This section follows a search among 8 single layers for an ionisation energy of 5.48 eV, within 0.10 eV, in which the candidates are calculated one at a time with LDA in CP2K. It should be said that the structures were not relaxed in these calculations but had been relaxed beforehand with PBE.

The band gap of each candidate is already known from earlier calculations and is listed in the following table.

\begin{tabular}{lr}
\hline
candidate & band gap (eV) \\
\hline
InCl3 & 3.51 \\
GaCl3 & 3.63 \\
MgCdCl4 & 3.92 \\
ZnCdCl4 & 3.80 \\
MgZnCd2Cl8 & 3.86 \\
CrSiS3 & 0.85 \\
AlCl3 & 5.35 \\
Sc4Te5Se & 0.36 \\
\hline
\end{tabular}

Among single layers, a larger band gap has mostly gone together with a higher ionisation energy in earlier results. The search makes use of this tendency.

We begin with CrSiS3, for which the calculation gives 5.91 eV.

The value is above the target, and the next candidate is therefore Sc4Te5Se, whose band gap of 0.36 eV is smaller. Its result is 5.55 eV.

This is the crystal that was sought, and the search ends here.